To find which of 15 films with (100) faces that contain silicon has a work function of 4.626 eV within 0.050 eV, I calculated the work function for one candidate at a time with PBE in SIESTA.

Previous calculations have already provided the mean nearest-neighbour distance of all candidates, as shown here:

```
candidate        crystal structure                    film  mean nearest-neighbour distance (Å)
NiPtSi2(100)                Pmn2_1                   5.3 Å                                2.320
SrLaNi4Si4(100)                  –  8 Å, Sr at the surface                                2.434
TiSi2(100)                    Fddd                   3.6 Å                                2.484
NiSi(100)                     Pnma                  10.2 Å                                2.298
CaLaNi4Si4(100)                  –  8 Å, Ca at the surface                                2.415
BaSi(100)                        –  8 Å, Ba at the surface                                2.922
TiNi4Si2Ge(100)                  –  9 Å, Ti at the surface                                2.357
Ti2Ga3Si3(100)                   –  8 Å, Si at the surface                                2.634
HfNi2Si2(100)               I4/mmm                   3.7 Å                                2.347
VNi4Si2Ge(100)                   –   9 Å, V at the surface                                2.344
Ni4PtSi2Ge(100)                  –  9 Å, Pt at the surface                                2.353
NiIrSi2(100)                Pmn2_1                   7.0 Å                                2.321
ZrCo2Si2(100)               I4/mmm                   7.4 Å                                2.355
HfCo2Si2(100)               I4/mmm                   5.5 Å                                2.339
LaIrSi3(100)                  I4mm                   4.3 Å                                2.554
```

Looking at earlier results for films with (100) faces that contain silicon, the ones with a larger mean nearest-neighbour distance mostly show a smaller work function, so the mean nearest-neighbour distance serves as a guide in the choice.

The calculation for HfCo2Si2(100), the first candidate, gives 4.289 eV.

That is too low, so the next candidate should have a smaller mean nearest-neighbour distance: NiSi(100), with 2.298 Å. It gives 4.648 eV.

So this crystal is the one, found after two runs.